## Target maximum zone-centre phonon frequency without LO shift: candidates from crystals that contain calcium

This search goes through 10 crystals that contain calcium one at a time, calculating the maximum zone-centre phonon frequency without LO shift with SevenNet-0 in SevenNet, until one reaches 735 cm⁻¹ within 30 cm⁻¹.

The table below gives the volume per atom of every candidate, taken from earlier calculations.

```json
[
  {"candidate": "CaZrIn3Sn3", "structure": "P4mm", "volume per atom (Å³)": 25.4},
  {"candidate": "Ca2LuTaO6", "structure": "P4/mmm", "volume per atom (Å³)": 14.0},
  {"candidate": "Ca2ZrRuO6", "structure": "C2/m", "volume per atom (Å³)": 12.7},
  {"candidate": "Ca2VRhO6", "structure": "P4/mmm", "volume per atom (Å³)": 11.8},
  {"candidate": "Ca2AuBrO2", "structure": "R-3m", "volume per atom (Å³)": 20.7},
  {"candidate": "Ca3GeAs", "structure": "Pm-3m", "volume per atom (Å³)": 33.6},
  {"candidate": "CaAg2SiO4", "structure": "I-42m", "volume per atom (Å³)": 13.8},
  {"candidate": "CaCu2Sn2", "structure": "I4/mmm", "volume per atom (Å³)": 21.7},
  {"candidate": "Ca2PdCl2O2", "structure": "I4/mmm", "volume per atom (Å³)": 17.4},
  {"candidate": "BaCaMgTeO6", "structure": "F-43m", "volume per atom (Å³)": 13.2}
]
```

Previous results suggest that, for crystals that contain calcium, the maximum zone-centre phonon frequency without LO shift is mostly lower where the volume per atom is larger. Candidates are picked with this in mind.

First up is CaCu2Sn2, which gives 167 cm⁻¹. Below target, hence a candidate with a smaller volume per atom: Ca2VRhO6, with 11.8 Å³, giving 796 cm⁻¹. A straight line through the last two results puts the target at a volume per atom of about 12.8 Å³. Of those left, Ca2ZrRuO6 (12.7 Å³) is nearest, and it gives 721 cm⁻¹. With 721 cm⁻¹ for Ca2ZrRuO6, the target of 735 cm⁻¹ is met, and the search ends after three runs.